Among 11 films with (001) faces, a crystal with an ionisation energy of 7.21 eV within 0.10 eV is sought. The candidates are calculated one after another with LDA in GPAW 26.7.0. The geometries used here had been obtained beforehand by relaxation with PBEsol. The band gap of each candidate, known from earlier calculations, is listed in the following table.

| candidate | crystal structure | film | band gap (eV) |
|---|---|---|---|
| SiGeO4(001) | P2_1 | 7.0 Å | 3.07 |
| Zr3S2O4(001) | – | 8 Å, S at the surface | 1.37 |
| TaAlO4(001) | C2/m | 12.3 Å | 3.60 |
| Ta2O5(001) | C2/c | 13.4 Å | 2.64 |
| TlHgSe(001) | – | 7 Å, Tl at the surface | 0.41 |
| Zr3Hf2O10(001) | – | 8 Å, Hf at the surface | 3.09 |
| AlGaO3(001) | C2/m | 11.1 Å | 1.87 |
| GeO2(001) | rutile | 4.3 Å | 0.58 |
| Bi2Se3(001) | Pnma | 11.4 Å | 1.04 |
| SiO2(001) | P4_32_12 | 7.0 Å | 3.56 |
| SnF2(001) | P4_12_12 | 6.2 Å | 2.83 |

Earlier results indicate that, within films with (001) faces, the ionisation energy mostly rises with the band gap: those with a larger band gap have a higher ionisation energy. The search was directed on this basis.

For TlHgSe(001), the first crystal calculated, the ionisation energy comes out as 4.52 eV.

This result is too low, so a crystal with a larger band gap is taken next: SnF2(001), with a band gap of 2.83 eV. It gives 5.89 eV.

The value is too low, and TaAlO4(001), having a larger band gap of 3.60 eV, is therefore examined. It gives 7.24 eV.

The target of 7.21 eV is reached within the tolerance, and the search was completed after three runs with this crystal.